Which of 14 crystals of space group Amm2 that contain oxygen has an effective electron mass of 1.146 mₑ, to within 0.020 mₑ? Each candidate is calculated in turn with PBEsol in VASP. For reference, the table below lists the minimum direct gap of every candidate from previous calculations.

```json
[
  {"candidate": "MgZnSn4O10", "minimum direct gap (eV)": 1.47},
  {"candidate": "Ba3ZrTi2O9", "minimum direct gap (eV)": 2.88},
  {"candidate": "Sr2ZrGeO6", "minimum direct gap (eV)": 2.70},
  {"candidate": "Li8SnPbO8", "minimum direct gap (eV)": 1.86},
  {"candidate": "Ca2ZrGeO6", "minimum direct gap (eV)": 3.19},
  {"candidate": "NaLi2O3", "minimum direct gap (eV)": 2.51},
  {"candidate": "SrCaSn2O6", "minimum direct gap (eV)": 2.23},
  {"candidate": "ZnSnO3", "minimum direct gap (eV)": 0.31},
  {"candidate": "La2YAlO6", "minimum direct gap (eV)": 3.04},
  {"candidate": "ZnBe3O4", "minimum direct gap (eV)": 3.53},
  {"candidate": "KYZr2O6", "minimum direct gap (eV)": 4.06},
  {"candidate": "SnPbO3", "minimum direct gap (eV)": 2.24},
  {"candidate": "Ca8Bi3SbO2", "minimum direct gap (eV)": 1.05},
  {"candidate": "SrCdS2O8", "minimum direct gap (eV)": 3.34}
]
```

For crystals of space group Amm2 that contain oxygen, previous results suggest that the effective electron mass is mostly larger when the minimum direct gap is larger, and the candidates are chosen with this in mind. SrCdS2O8 is tried first and gives 0.520 mₑ. The result falls short of the target, so a crystal with a larger minimum direct gap is needed. KYZr2O6, with 4.06 eV, gives 1.140 mₑ. This crystal is therefore the one that was looked for, and no further candidates need checking.